## How the volume per atom of TiAl2CoNi2 (Amm2) responds to pressure

The target is a volume per atom of 11.609 Å³ for TiAl2CoNi2 (Amm2), with a tolerance of 0.040 Å³. The setting varied is the pressure. Each run uses r2SCAN in GPAW. Calculations could be carried out at 0, 4, 8 and 12 GPa and at no other settings.

Run one is at 0 GPa, with a result of 12.365 Å³. The result so far is too high. It is known that pressure lowers the volume per atom. The next run therefore uses 8 GPa. It gives 11.852 Å³. Fitting a straight line to the last two runs points to about 11.8 GPa. We take 12 GPa as the nearest option. The result is 11.634 Å³. This is close enough to the target value of 11.609 Å³. The search therefore ends.